Biaxial strain in the (001) plane needed for a given in-plane stress of ZrTiV2Co4Si4 (Pm)

For ZrTiV2Co4Si4 (Pm), the biaxial strain in the (001) plane is adjusted until the in-plane stress comes to 6.181 GPa, within 0.700 GPa. The in-plane stress is calculated with r2SCAN in the unnamed plane-wave code. Runs are available only at -2, -1, +1 and +2 %.

Run one is at -2 % and gives -7.704 GPa. So far the result is too low. Because more stretching needs more tensile stress, the search moved to +1 %. That run gave 3.465 GPa. The last two runs, joined by a straight line, point to about +1.7 %. The next run is at +2 %, the nearest setting. It gives 6.630 GPa. This is within the tolerance of the target, so the search stops.